This record addresses the following question: which of 11 crystals of space group P4/mmm has an elastic constant C12 of 29.6 GPa, within 5.0 GPa? The elastic constant C12 is calculated for one candidate at a time with PBE in VASP 6.6.1.

Each candidate's volume per atom has already been calculated. The values are given in the table below.

\begin{tabular}{lr}
\hline
candidate & volume per atom (Å³) \\
\hline
Sr2PH & 25.189 \\
Ba2TaAlO6 & 13.280 \\
RbNaTa2O6 & 13.031 \\
AlMo3 & 15.571 \\
AgPt & 16.544 \\
CuIr & 13.432 \\
NiAu2Pd & 15.476 \\
CaTiTeO2 & 18.318 \\
InBiN2 & 15.304 \\
AlSnAsSe & 23.028 \\
Zr4CuHg & 20.960 \\
\hline
\end{tabular}

For crystals of space group P4/mmm, earlier results indicate that volume per atom and elastic constant C12 mostly move in opposite directions. Candidates with a larger volume per atom are therefore expected to have a lower elastic constant C12. Ba2TaAlO6 is taken first. Its elastic constant C12 comes out as 100.4 GPa. The value is above the target. Next comes a crystal with a larger volume per atom: CaTiTeO2, at 18.318 Å³. Its result is 112.1 GPa. The result for CaTiTeO2 does not follow the rule of thumb and lies further from the target. The volume per atom alone is thus an incomplete guide. As the result exceeds the target, the next candidate should have a larger volume per atom. Sr2PH, with 25.189 Å³, yields 30.6 GPa. With this result the target of 29.6 GPa is met within the tolerance, and this crystal is therefore the answer.